The question addressed here is which of 13 crystals of space group Imm2 that contain boron reaches a transverse speed of sound of 2.65 km/s, with a tolerance of 0.10 km/s. It is answered by calculating the transverse speed of sound with PET-OMat-S in UPET, candidate by candidate.

For all candidates, the mean atomic mass is available in advance, as shown below.

| candidate | mean atomic mass (u) |
|---|---|
| B7As2P3N2 | 24.75 |
| B5Sb3As2 | 56.92 |
| TiTaVB3 | 52.03 |
| Ga2BSb2As | 78.12 |
| B3SbAsP | 43.35 |
| B3P2N | 18.06 |
| InB2Sb2As | 75.81 |
| In2BSb3 | 100.95 |
| InB2Sb3 | 83.62 |
| GaInBN3 | 39.56 |
| In2BSbAs2 | 85.34 |
| B5As2N3 | 24.59 |
| GaInBP3 | 48.05 |

Among crystals of space group Imm2 that contain boron, earlier results indicate that a higher mean atomic mass mostly goes with a lower transverse speed of sound. The choice of candidates follows this trend.

The first candidate is B5As2N3, whose transverse speed of sound comes out as 5.92 km/s. Too high, so InB2Sb2As is tried next, with a higher mean atomic mass of 75.81 u. Its result is 2.84 km/s. Linear estimation from the two latest results points to a mean atomic mass near 78.97 u. The remaining candidate closest to this is Ga2BSb2As (78.12 u), for which the result is 2.52 km/s. After three runs, the search is closed without a result. The rule used to select candidates, taken together with the values already computed, places the required mean atomic mass between 75.81 u and 78.12 u. No untried candidate lies in this range. Of the crystals examined, Ga2BSb2As came nearest, with 2.52 km/s.